The target is a lattice parameter a of 4.31 Å for GaAl3As4 (Amm2), within 0.02 Å. The setting to vary is the share of As replaced by Sb. Each run uses r2SCAN in GPAW. The search is limited to the settings 0, 25, 50, 75 and 100 %.

The search begins at 25 %. This gives 4.11 Å. Too low. A single run cannot show the direction. The next run is at 50 %. It yields 4.19 Å. The value moved toward the target but fell short of it. We go further, to 100 %. The result is 4.36 Å. A straight line through the last two runs reaches the target at about 85 %. The nearest available setting is 75 %. It gives 4.28 Å. The search ends without a match. Neighbouring settings 75 % and 100 % bracket the target 4.31 Å. Both results lie outside the tolerance. Setting 75 % comes closest, with 4.28 Å. Interpolating between the two gives about 84 %.